Finding the biaxial strain in the (001) plane at which ZnSe (rock salt) reaches a set density

This search finds the biaxial strain in the (001) plane that gives ZnSe (rock salt) a density of 6.10 g/cm³, within 0.01 g/cm³. Each run is an HSE06 calculation in the unnamed code. The accessible settings are limited to 0, +1, +2 and +3 %.

A first calculation at 0 % returns 6.33 g/cm³.

So far the result is too high. Because stretching a crystal usually lowers its density, the search moves to +2 %. The result there is 6.18 g/cm³.

The linear estimate from the last two runs is about +3.1 %. The closest setting available is +3 %, which gives 6.10 g/cm³.

The value falls within the tolerance, and no further runs are needed.